**Finding the pressure that gives TiAl3 (I4/mmm) the wanted shortest interatomic distance**

Question: at which pressure does TiAl3 (I4/mmm) reach a shortest interatomic distance of 2.487 Å, to within 0.020 Å? The answer comes from PBE calculations run in the unnamed plane-wave code. Keep in mind that results exist only at -2, -1, 0, 3, 7, 15, 30, 50, 75 and 100 GPa.

We start at 75 GPa, which gives 2.421 Å. The value so far is too low. Since pressure usually brings the atoms closer together, the next setting to try is 15 GPa, which gives 2.621 Å.

A straight line through the last two runs reaches the target at about 55.2 GPa. The nearest available setting is 50 GPa, which gives 2.486 Å. This lands within the tolerance around the target of 2.487 Å, so no further runs are needed.